The aim is to find which of 12 crystals that contain copper has a maximum zone-centre phonon frequency without LO shift of 253.68 cm⁻¹, within 10.00 cm⁻¹. The maximum zone-centre phonon frequency without LO shift is calculated for one candidate at a time, with PBE+D4 in CP2K 2026.2. Each candidate's mean atomic mass is already available. The values are given below.

```
candidate	mean atomic mass (u)
CuS (P4_2/mmc)	47.80
CuAuBr2 (P-4m2)	105.08
CuHgBr2 (P-4m2)	105.99
CuO (P4_2/mmc)	39.77
CaCuTeO (Pmmm)	61.81
CuSe3 (P4/mmm)	75.11
InCuSe2 (I-42d)	84.08
CuCl (zinc blende)	49.50
CuAgCl2 (P-4m2)	60.58
CuSe (P4_2/mmc)	71.26
CaCuSeO (Pmmm)	49.65
Li2CuAs (Heusler)	38.09
```

For crystals that contain copper, earlier results link mean atomic mass and maximum zone-centre phonon frequency without LO shift. Those with a higher mean atomic mass mostly have a lower maximum zone-centre phonon frequency without LO shift. This relation guides the choice. The first candidate is CuS. Its maximum zone-centre phonon frequency without LO shift comes out as 353.24 cm⁻¹. The result is above the target. The next candidate, CuSe, has a higher mean atomic mass of 71.26 u and gives 253.96 cm⁻¹. The target was 253.68 cm⁻¹, and this result lies within the tolerance. This crystal is therefore the one that was sought.